The task is to find, among 14 crystals of space group I4/mmm that contain platinum, a crystal whose elastic constant C13 is 203.03 GPa within 8.00 GPa. Calculations with MACE-MPA-0 in MACE treat one candidate after another.

For each candidate, the mean nearest-neighbour distance is already known from previous calculations:

| candidate | mean nearest-neighbour distance (Å) |
|---|---|
| Fe12PdPt3 | 2.63 |
| Na2PtH4 | 1.91 |
| CuPt8 | 2.74 |
| Rb2PtH4 | 2.04 |
| PtBi2 | 3.00 |
| NbPt2 | 2.78 |
| ZrPt8 | 2.82 |
| Fe2Pd3Pt2 | 2.67 |
| LiPt8 | 2.72 |
| Pt3Re | 2.77 |
| AgPt2BiO4 | 2.07 |
| Co2Pt3Si10 | 2.39 |
| YAgPt2O4 | 2.05 |
| FeCo2Pt2 | 2.53 |

Among crystals of space group I4/mmm that contain platinum, a larger mean nearest-neighbour distance has mostly gone with a higher elastic constant C13 in earlier results, and the search uses this. First comes Pt3Re, whose elastic constant C13 is 262.15 GPa. The last value is too high. A smaller mean nearest-neighbour distance points to FeCo2Pt2, at 2.53 Å, which gives 197.37 GPa. This crystal is therefore the one sought, and the search ends after two runs.